**Dependence of the net spin moment per atom of Mn2AsP (Pmn2_1) on the biaxial strain in the (001) plane**

This section determines the biaxial strain in the (001) plane that brings the net spin moment per atom of Mn2AsP (Pmn2_1) to 0.697 μB, to within 0.006 μB, using PBEsol as implemented in GPAW. Calculations are available only at the settings -3, -1.5, 0, +1.5 and +3 %.

Starting at 0 %, the calculation produces 0.726 μB.

The first result exceeds the target. To learn which way the value changes, a second run is made at +1.5 %, and it yields 0.754 μB.

A straight line through the last two runs reaches the target at about -1.6 %. The nearest available setting is -1.5 %, which gives 0.699 μB.

This is close enough to the target of 0.697 μB, and the search stops.